Finding the share of Au replaced by Pd that gives Au (fcc) its target Young's modulus

At which share of Au replaced by Pd does the Young's modulus of Au (fcc) hit 79.2 GPa, within 2.0 GPa? We find out by running PET-MAD-S 1.6 calculations in UPET. For this study, runs are limited to 0, 25, 50, 75 and 100 %, with nothing in between.

Our first run is at 50 %. It comes out at 104.4 GPa. That is too high, and one run does not show which way to move, so the second run goes at 25 %. It gives 80.0 GPa. Close enough to the target of 79.2 GPa, so we are done after two runs.